The question is at which strain along [010] under uniaxial stress the minimum direct gap of Ge4TeSe2S (Pm) equals 0.68 eV, to within 0.01 eV. It is answered by LDA calculations carried out in GPAW. Structural relaxation was performed separately, with rev-vdW-DF2. Runs are available only at the following settings: -2.25, -1.5, -0.75 and 0 %.

The first run is made at −1.5 % and gives 0.64 eV. Result too low. To establish the direction, the next run is at −0.75 %: 0.61 eV. A straight line through the two most recent results crosses the target at approximately −2.50 %. Calculated at −2.25 %: 0.69 eV. The tolerance is met. No further runs are made.

All runs described above are listed below in order of execution.

| strain (%) | minimum direct gap (eV) |
|---|---|
| −1.5 | 0.64 |
| −0.75 | 0.61 |
| −2.25 | 0.69 |